# The band gap across crystals that contain carbon: a search for a set value

This search looks for a crystal with a band gap of 1.62 eV, within 0.20 eV, among 11 crystals that contain carbon. Each candidate is calculated separately with PBE0 as implemented in VASP 6.6.1. Before these calculations, all structures were relaxed with r2SCAN.

The table below gives the known mean atomic mass of every candidate.

| candidate | mean atomic mass (u) |
|---|---|
| Y2H2C (I-4m2) | 38 |
| TiC (zinc blende) | 30 |
| TiSiC2 (R3m) | 25 |
| NaAsCO (R3m) | 31 |
| SiC (wurtzite) | 20 |
| Si3CO8 (C2/m) | 19 |
| SiC (R3m) | 20 |
| TiSiC2 (P3m1) | 25 |
| SnC (zinc blende) | 65 |
| YScC3N6 (Cm) | 23 |
| ZnCO3 (R-3c) | 25 |

Earlier results for crystals that contain carbon show that those with a higher mean atomic mass mostly have a smaller band gap. This guides the choice of candidates.

The first calculation, for SiC (R3m), gives 3.65 eV. The result is too high. The next candidate therefore has a higher mean atomic mass: Y2H2C, at 38 u, which gives 1.72 eV. This lies within the tolerance, which identifies this crystal as the one sought.